Which of 10 crystals of three elements has an effective electron mass of 0.78 mₑ, within 0.03 mₑ? The effective electron mass is calculated with PBE in GPAW, one candidate at a time. All structures had been relaxed with PBEsol before these calculations.

Earlier calculations provide the following band gap for the candidates.

```json
[
  {"candidate": "InSnBr3", "structure": "Pnma", "band gap (eV)": 1.79},
  {"candidate": "AlPO4", "structure": "P3_221", "band gap (eV)": 5.80},
  {"candidate": "Al3Sb2As", "structure": "P3m1", "band gap (eV)": 0.45},
  {"candidate": "SnSiO4", "structure": "Pc", "band gap (eV)": 2.66},
  {"candidate": "Ga4InAs5", "structure": "I-4", "band gap (eV)": 0.34},
  {"candidate": "ScInO3", "structure": "P6_3/mmc", "band gap (eV)": 2.44},
  {"candidate": "TiCO4", "structure": "P6_3mc", "band gap (eV)": 3.57},
  {"candidate": "Hf2GeN4", "structure": "P2_1/m", "band gap (eV)": 1.52},
  {"candidate": "Bi3Se4Br", "structure": "C2/m", "band gap (eV)": 0.98},
  {"candidate": "MgSnO3", "structure": "cubic perovskite", "band gap (eV)": 1.00}
]
```

For crystals of three elements, earlier results indicate that the effective electron mass is mostly larger where the band gap is larger. This serves as a guide. For the first candidate, TiCO4, the calculated effective electron mass is 2.84 mₑ. A value above the target calls for a smaller band gap. The choice is Al3Sb2As, whose band gap is 0.45 eV, and its result is 0.10 mₑ. Joining the last two results by a straight line gives a band gap of about 1.22 eV for the target. MgSnO3, whose band gap is 1.00 eV, is the nearest remaining choice and gives 0.23 mₑ. To raise the value, a candidate with a larger band gap is taken: ScInO3, at 2.44 eV. The result is 0.30 mₑ. The value lies below the target. Next comes SnSiO4, which has a larger band gap, namely 2.66 eV, and gives 0.77 mₑ. This crystal is the one sought, and the search ends.